## An ionisation energy target and a screen of films with (11-20) faces

To find a crystal among 12 films with (11-20) faces with an ionisation energy of 6.308 eV (within 0.080 eV), I calculated candidates one at a time using PBE in Quantum ESPRESSO 7.5. Earlier calculations give the band gap of every candidate, listed below.

```
candidate          crystal structure   film  band gap (eV)
YAl2InN4(11-20)                 P3m1  6.8 Å          1.403
Sc2Te2Se(11-20)                P-6m2  4.4 Å          0.403
Bi4Te3(11-20)                   R-3m  8.9 Å          0.169
Cd2SeS(11-20)                   P3m1  6.4 Å          1.814
SnGeSiC(11-20)                   R3m  3.8 Å          0.841
Ga5SbAs2P2(11-20)                R3m  8.1 Å          1.007
Ga2In3As4P(11-20)                R3m  4.2 Å          1.571
HgCdSe2(11-20)                  P3m1  4.4 Å          1.707
K2BrCl(11-20)                   R-3m  9.2 Å          3.994
GeSn3C2(11-20)                  P3m1  3.8 Å          0.617
Sr2IBrCl2(11-20)                 R3m  4.8 Å          4.090
RbKGeF6(11-20)                  P3m1  5.9 Å          5.456
```

For films with (11-20) faces, earlier results suggest that a larger band gap usually comes with a higher ionisation energy, so the choice follows that trend.

For YAl2InN4(11-20), the first candidate, the calculation gives 4.445 eV.

That is too low, so a crystal with a larger band gap comes next: RbKGeF6(11-20), whose band gap is 5.456 eV. It gives 7.505 eV.

A straight line through the last two results puts the target at a band gap of about 3.871 eV. Of those left, K2BrCl(11-20) comes nearest (3.994 eV), and it gives 5.665 eV.

Based on a straight line through the previous two results, a band gap of about 4.505 eV should do it. That makes Sr2IBrCl2(11-20) (4.090 eV) the best choice left, and it gives 6.352 eV.

This crystal matches 6.308 eV within tolerance, which ends the search.